Selection among crystals of space group R-3c of a crystal with a prescribed minimum direct gap

The aim is to identify, among 14 crystals of space group R-3c, one with a minimum direct gap of 4.5 eV within 0.2 eV. The candidates are calculated one after the other with PBEsol in GPAW. All calculations were performed on structures that had been relaxed with PBE beforehand.

For all candidates the mean atomic mass is known in advance. The values are given in the following table.

```
candidate,mean atomic mass (u)
LuCrO3,54.99
CaCO3,20.02
Bi2O3,93.19
AlF3,20.99
LiNbO3,29.57
Sc2O3,27.58
CdCO3,34.48
LiBiO3,52.78
Sr3CdPtO6,60.58
Sr3MgPtO6,52.57
LuYO3,62.37
ZnCO3,25.08
Y2O3,45.16
Al2O3,20.39
```

For crystals of space group R-3c, a higher mean atomic mass has mostly been found to go with a smaller minimum direct gap in earlier results, and the choice of the next candidate is guided accordingly.

The search begins with LuCrO3, and its minimum direct gap is found to be 1.6 eV.

The value is too low. The next candidate is therefore Al2O3, whose mean atomic mass is lower, at 20.39 u, and for which 5.7 eV is obtained.

If the last two results are joined by a straight line, the target corresponds to a mean atomic mass of about 30.52 u. Among the remaining crystals, LiNbO3, at 29.57 u, lies nearest. It yields 2.6 eV.

A linear estimate from the last two results puts the target at a mean atomic mass of about 23.94 u. The closest remaining candidate is ZnCO3 (25.08 u), for which 4.4 eV is obtained.

This crystal is therefore the one that was sought, and the search ends.